We asked at which biaxial strain in the (001) plane the mean nearest-neighbour distance of Ga4Sb3As (Cm) reaches 2.607 Å, to within 0.002 Å, and answered this with PBE calculations in VASP. Runs could be performed only at -1, 0, +1 and +2 %.

The search begins at 0 %, with a result of 2.597 Å. Our value is too low. We know that stretching a crystal usually moves its atoms apart, so the next setting to try is +2 %, and it yields 2.616 Å.

A straight line through the last two runs reaches the target at about +1.1 %. The nearest available setting is +1 %, which gives 2.606 Å. That result lies within the tolerance, so the search stops after three runs.